Using UPET 0.3.1 with PET-MAD-S 1.6, we search for the shear strain between [100] and [001] at which the mean nearest-neighbour distance of Al3CoNi2 (P4/mmm) equals 2.463 Å to within 0.003 Å. The settings open to us are limited to 0, +2.25, +4.5 and +6.75 %, so only these can be considered.

A first run at +6.75 % gives a value of 2.410 Å. Since the first run sat at an extreme setting and gave too low a value, only one direction is left to search. The next run used +4.5 %. It gave 2.428 Å. A linear estimate from the last two runs points to about +0.1 %. The nearest setting we can use is 0 %, and it gives 2.464 Å. This is within the tolerance, so the search ends here.